### A search over strain along [0001] under uniaxial stress for a target mean nearest-neighbour distance in K2PdC2 (P-3m1)

Aim of this experiment: find the strain along [0001] under uniaxial stress that brings the mean nearest-neighbour distance of K2PdC2 (P-3m1) to 2.127 Å (tolerance 0.001 Å). Method: PBE, as implemented in Quantum ESPRESSO. Keep in mind that calculations are possible at -1.2, 0, +1.2 and +2.4 % and at no other settings.

At -1.2 %, the first calculation gives 2.116 Å.

Known from physics: stretching a crystal usually moves its atoms apart. With the current value too low, the search moves to +1.2 % and obtains 2.127 Å. The target is reached within the tolerance after two runs, and the search is complete.